# Searching crystals that contain antimony for a target mean nearest-neighbour distance

Among 14 crystals that contain antimony, one with a mean nearest-neighbour distance of 2.115 Å, within 0.030 Å, is sought. Candidates are calculated one at a time with LDA in Quantum ESPRESSO 7.5.

Known for all candidates is the mean atomic mass, listed here:

| candidate | structure | mean atomic mass (u) |
|---|---|---|
| AlB2SbP2 | P3m1 | 39 |
| Sb2Te2Se | R3m | 116 |
| Mg2Ge2SbAs2P | C2 | 62 |
| KNaNbSbO6 | F-43m | 37 |
| LaPtSb | half-Heusler | 152 |
| Al4SbAs2P | R3m | 51 |
| Ba2Mg4SbAs3 | Cm | 72 |
| Mg2AgSb | Heusler | 70 |
| Al3SbAsP | Imm2 | 51 |
| InAg2Sb | Pmm2 | 113 |
| ScAlSb2 | P4/mmm | 79 |
| YSb | rock salt | 105 |
| LiLaCdSb2 | Pmmm | 100 |
| Al4SbAs3 | Amm2 | 57 |

Within crystals that contain antimony, mean atomic mass and mean nearest-neighbour distance mostly rise together in earlier results, with a higher mean atomic mass giving a larger mean nearest-neighbour distance. This guides which candidate comes next.

The first calculation, for Mg2Ge2SbAs2P, gives 2.426 Å.

The result is too high. Next is KNaNbSbO6, whose mean atomic mass is lower at 37 u, and it gives 2.122 Å.

Its result matches the target of 2.115 Å within the tolerance, and the search stops after two runs.